This study addressed the biaxial strain in the (11-20) plane required for a minimum optical phonon frequency of 27.3 cm⁻¹ in HgSe (P3_221), within 0.6 cm⁻¹. The minimum optical phonon frequency was calculated with MACE-MPA-0+D3(BJ) using MACE 0.3.16. Only the settings -1.5, 0, +1.5 and +3 % were available for the calculations.

The starting point was +1.5 %, with a result of 23.7 cm⁻¹.

The first value was too low. To find the direction of change, a run at 0 % was added, yielding 27.1 cm⁻¹.

This value fell within the tolerance, so the search was concluded after two runs.